The volume per atom of crystals of space group P3m1 and the search for a target value

Among 8 crystals of space group P3m1, which one has a volume per atom of 30.7 Å³ to within 0.3 Å³? We calculate the volume per atom with r2SCAN in VASP, taking one candidate at a time.

The known values of the mean atomic mass for all candidates are collected in the table below.

```json
[
  {"candidate": "GaInN2", "mean atomic mass (u)": 53},
  {"candidate": "Ga4Sb3P", "mean atomic mass (u)": 84},
  {"candidate": "Ga3AlAs4", "mean atomic mass (u)": 67},
  {"candidate": "Ge5Sn", "mean atomic mass (u)": 80},
  {"candidate": "In3SbAs2", "mean atomic mass (u)": 103},
  {"candidate": "Ga4Sb3As", "mean atomic mass (u)": 90},
  {"candidate": "Ga4Sb3N", "mean atomic mass (u)": 82},
  {"candidate": "In3Sb2As", "mean atomic mass (u)": 110}
]
```

Earlier results for crystals of space group P3m1 show that those with a higher mean atomic mass mostly have a larger volume per atom. We use this to guide the choice among the candidates. We begin with Ga4Sb3As, whose volume per atom comes out at 27.3 Å³. Since the value is too low, we choose In3SbAs2, which has a higher mean atomic mass of 103 u. The calculation yields 30.8 Å³. This value lies within the tolerance of the target, so this crystal is the one we were looking for.